## Finding the biaxial strain in the (100) plane at which AlGaAsP (Pmm2) reaches a target minimum direct gap

We seek the biaxial strain in the (100) plane at which the minimum direct gap of AlGaAsP (Pmm2) reaches 1.99 eV within 0.01 eV, using calculations with DD-RSH-CAM in VASP 6.6.1. All crystal structures were relaxed beforehand with PBEsol. Runs exist for 0, +0.75, +1.5 and +2.25 % and for no other setting.

Starting at 0 %, the result is 2.12 eV. The value from the first run, made at an extreme setting, exceeds the target. The search therefore moves to the settings on one side, starting with +1.5 %, which gives 2.06 eV. The step was in the right direction but too short. Going further, to +2.25 %, gives 1.99 eV. At +2.25 %, the result of 1.99 eV meets the target. The search took three runs.